Question: which of 14 films with (10-10) faces that contain chlorine reaches an ionisation energy of 4.84 eV, within 0.07 eV? I answer it one calculation at a time, with PBEsol in GPAW.

Known band gaps of the candidates, from earlier calculations:

| candidate | crystal structure | film | band gap (eV) |
|---|---|---|---|
| Ba3BrCl5(10-10) | – | 14 Å, Br at the surface | 4.4 |
| AgCl(10-10) | wurtzite | 3.6 Å | 1.8 |
| CsICl2(10-10) | R-3m | 7.2 Å | 2.1 |
| BaCl2(10-10) | P-62m | 20.8 Å | 4.5 |
| Zn6As3BrCl2(10-10) | P31m | 12.3 Å | 0.6 |
| CsRbCl2(10-10) | P-3m1 | 8.0 Å | 4.6 |
| CuCl(10-10) | wurtzite | 12.9 Å | 1.1 |
| Ba3ICl5(10-10) | – | 14 Å, I at the surface | 3.5 |
| Cs5RbCl6(10-10) | P-3m1 | 8.4 Å | 3.5 |
| CsMgCl3(10-10) | P6_3/mmc | 12.5 Å | 5.2 |
| Ba3Cl5F(10-10) | – | 14 Å, F at the surface | 4.8 |
| LiAgCl2(10-10) | R-3m | 5.4 Å | 2.5 |
| Rb2LiRhCl6(10-10) | P-3m1 | 6.0 Å | 1.7 |
| KTlCl2(10-10) | P-3m1 | 7.5 Å | 3.7 |

Earlier results for films with (10-10) faces that contain chlorine show that those with a larger band gap mostly have a higher ionisation energy. I use this to choose candidates. Starting with CuCl(10-10): 5.37 eV. The result is above the target, so the next pick has a smaller band gap. That is Zn6As3BrCl2(10-10), with 0.6 eV, and it gives 4.88 eV. The search ends with Zn6As3BrCl2(10-10): 4.88 eV.